The task is to find the thickness of a film with (10-10) faces at which MgO (wurtzite) has a mean nearest-neighbour distance of 1.9437 Å, to within 0.0020 Å. The calculations use PBEsol in VASP. The data set covers the settings 5.7, 8.6, 11.4 and 14.3 Å and no others.

At 5.7 Å, the starting point, the result is 1.8977 Å. Run one used an extreme setting and fell short of the target. With only one direction left to try, 8.6 Å came next and gave 1.9209 Å. The value came closer to the target but did not reach it, so the next run is at 14.3 Å, further along. The result is 1.9424 Å. This meets the target within the tolerance, and the search stops after three runs.

The table below lists every run described above, in the order in which it was carried out.

| thickness (Å) | mean nearest-neighbour distance (Å) |
|---|---|
| 5.7 | 1.8977 |
| 8.6 | 1.9209 |
| 14.3 | 1.9424 |